Calculations with r2SCAN in the unnamed plane-wave code are used, one candidate at a time, to find which of 10 crystals of three elements reaches a minimum direct gap of 2.480 eV, allowing 0.100 eV. The geometries are taken from an earlier relaxation carried out with PBEsol.

For each candidate, the table gives the mean atomic mass, which is known in advance.

| candidate | mean atomic mass (u) |
|---|---|
| Pb3SeS2 (Immm) | 127 |
| Ca2NCl (R-3m) | 32 |
| Zr4TiO10 (R-3m) | 38 |
| GaAlN2 (Pmc2_1) | 31 |
| Hf3Ge3N8 (Pm) | 62 |
| Nb2CO (Imm2) | 53 |
| Sr2ClF3 (R3m) | 45 |
| Ta3NbO10 (Pm) | 57 |
| Zn3CdO4 (Pm) | 47 |
| TiSn3O8 (I-42m) | 44 |

Earlier results for crystals of three elements point to a tendency for the minimum direct gap to be smaller when the mean atomic mass is higher, and the search makes use of this. The crystal Pb3SeS2 comes first, and its minimum direct gap turns out to be 0.533 eV. To bring the result up, a crystal with a lower mean atomic mass is needed, and Hf3Ge3N8, with a mean atomic mass of 62 u, gives 2.145 eV. The last two results, taken on a straight line, point to a mean atomic mass of about 48 u, so Zn3CdO4 is chosen, whose mean atomic mass of 47 u is closest among those left. It gives 0.760 eV. The result for Zn3CdO4 moved away from the target, against the rule of thumb, so the mean atomic mass is clearly not all that counts. The search continues nonetheless. To bring the result up, a crystal with a lower mean atomic mass is needed, and GaAlN2, with a mean atomic mass of 31 u, gives 3.544 eV. Following a straight line through the last two results, the target should lie at a mean atomic mass of about 37 u. The nearest candidate still available is Zr4TiO10, with 38 u, and it gives 2.535 eV. The value is close enough to the target of 2.480 eV, so the search ends with this crystal.